The search covers 10 crystals of three elements, looking for a maximum zone-centre phonon frequency without LO shift of 108 cm⁻¹ within 20 cm⁻¹. I calculated the maximum zone-centre phonon frequency without LO shift for one candidate at a time, with PET-MAD-S 1.6 in UPET. The table below gives the mean atomic mass of each candidate, which was known in advance.

| candidate | mean atomic mass (u) |
|---|---|
| WMoO6 (P4/nmm) | 47 |
| RbNa2S3 (Amm2) | 38 |
| HfVRe (Imma) | 139 |
| LiAlS2 (P3m1) | 25 |
| MgWS4 (P2/c) | 56 |
| Mg3GaC (Pm-3m) | 31 |
| Ge2SeS (P4/mmm) | 64 |
| ScNbMo2 (P2/m) | 82 |
| NbWO4 (I-4m2) | 57 |
| CuAg5Bi2 (Pm) | 128 |

The choice is guided by earlier results for crystals of three elements: in those, a higher mean atomic mass mostly came with a lower maximum zone-centre phonon frequency without LO shift. The first candidate is RbNa2S3, and its maximum zone-centre phonon frequency without LO shift comes out at 495 cm⁻¹. The result is above the target. I therefore moved to a crystal with a higher mean atomic mass, namely Ge2SeS (64 u), which gives 118 cm⁻¹. This is close enough to the target of 108 cm⁻¹, so the search ends here, after two runs.